**Adjusting strain along [1-100] under uniaxial stress to reach a specified uniaxial stress in Ga2InSbAs2 (P3m1)**

For Ga2InSbAs2 (P3m1), the strain along [1-100] under uniaxial stress is varied until the uniaxial stress comes to −0.92 GPa, within 0.20 GPa. The calculations use PBE+D3(BJ) in SIESTA. Only the settings -2.4, -1.2, +1.2 and +2.4 % are available for runs.

At +2.4 %, the result is 1.60 GPa. Because more stretching needs more tensile stress, a value that is too high calls for a move toward +1.2 %. That run gives 0.87 GPa. A linear estimate from the last two runs puts the target near −1.7 %. The next run is at −1.2 %, the closest setting available, and gives −0.91 GPa. That meets the target of −0.92 GPa. Search complete.